Which of 14 crystals that contain yttrium has an elastic constant C12 of 63.62 GPa, to within 4.00 GPa? To answer this, the elastic constant C12 is calculated candidate by candidate with MACE-MPA-0, using MACE.

Values of the volume per atom from earlier calculations are available for all candidates and are listed below.

<table>
<tr><th>candidate</th><th>structure</th><th>volume per atom (Å³)</th></tr>
<tr><td>Y2TeO6</td><td>R-3</td><td>17.66</td></tr>
<tr><td>YPbPTe</td><td>P4/mmm</td><td>28.93</td></tr>
<tr><td>YNi3</td><td>Cu3Au type</td><td>14.51</td></tr>
<tr><td>YPtBi</td><td>half-Heusler</td><td>25.49</td></tr>
<tr><td>YAg3Si2</td><td>P6/mmm</td><td>19.14</td></tr>
<tr><td>YScN2</td><td>I4_1/amd</td><td>13.22</td></tr>
<tr><td>YSc2GaN4</td><td>R-3m</td><td>11.82</td></tr>
<tr><td>SmYAu2Bi4</td><td>P4mm</td><td>27.07</td></tr>
<tr><td>YScIn2N4</td><td>R-3m</td><td>13.06</td></tr>
<tr><td>Y2ScGaO6</td><td>R3</td><td>12.96</td></tr>
<tr><td>Y6MoO12</td><td>R-3</td><td>13.95</td></tr>
<tr><td>YN</td><td>rock salt</td><td>14.85</td></tr>
<tr><td>Y4P2S3</td><td>P-6m2</td><td>25.00</td></tr>
<tr><td>LaLuY2O6</td><td>P3m1</td><td>14.22</td></tr>
</table>

For crystals that contain yttrium, earlier results indicate that a larger volume per atom mostly comes with a lower elastic constant C12, so the next candidate is picked accordingly. The calculation for YScN2, the first candidate, yields 96.85 GPa. Since the result lies above the target, we turn to a crystal with a larger volume per atom, namely YAg3Si2 at 19.14 Å³. It gives 74.01 GPa. The result is above the target, so we continue with Y4P2S3, a candidate with a larger volume per atom (25.00 Å³), and obtain 66.02 GPa. This lies within the tolerance around the target of 63.62 GPa, so this crystal is the one sought, found after three runs.